The in-plane stress of SiC (P6_3mc) should reach -7.011 GPa, within 1.000 GPa. The biaxial strain in the (11-20) plane needed for this is found from PBEsol calculations in the unnamed plane-wave code. Calculations are available only at the following settings: -2.4, -1.2, +1.2 and +2.4 %.

Starting at +2.4 %, the value comes out as 12.323 GPa. The result is too high, and because more stretching needs more tensile stress, the next setting is +1.2 %. It yields 6.377 GPa. A straight line through the two latest runs gives about -1.5 %. Rounded to the nearest setting, -1.2 %, the run yields -6.742 GPa. The result meets the target of -7.011 GPa within the tolerance, so no further run is needed. The search took three runs.